A target bulk modulus among crystals that contain aluminium

This section searches 10 crystals that contain aluminium for a bulk modulus of 181.71 GPa, with a tolerance of 6.00 GPa. Each candidate is calculated in turn with PBEsol using the unnamed code. Earlier calculations give the formation energy of each candidate, listed in the following table.

| candidate | structure | formation energy (eV/atom) |
|---|---|---|
| Al2GaSb2As | Cm | -0.1980 |
| TiAl2 | Cmmm | -0.4400 |
| Al2GaSbAs2 | P3m1 | -0.2555 |
| AlCuW | Imma | -0.1019 |
| Ti3AlN4 | R-3m | -1.7389 |
| LaYAl2O6 | P4/mmm | -3.3448 |
| Al7Si | P4/mmm | 0.0326 |
| AlGaAu | half-Heusler | -0.3490 |
| Al2PtIr | P4/mmm | -0.9358 |
| Ta2AlCu | P4/mmm | -0.0643 |

Among crystals that contain aluminium, a higher formation energy mostly goes with a smaller value of bulk modulus, according to earlier results. The search makes use of this.

1. The search starts with AlCuW, whose bulk modulus comes out as 218.22 GPa.
2. To bring the value down, the next candidate is Al7Si, with a higher formation energy of 0.0326 eV/atom. Its result is 82.96 GPa.
3. Because the result is too low, Ta2AlCu is calculated next. Its formation energy of -0.0643 eV/atom is lower, and it yields 179.34 GPa.

This crystal fulfils the condition, which concludes the search.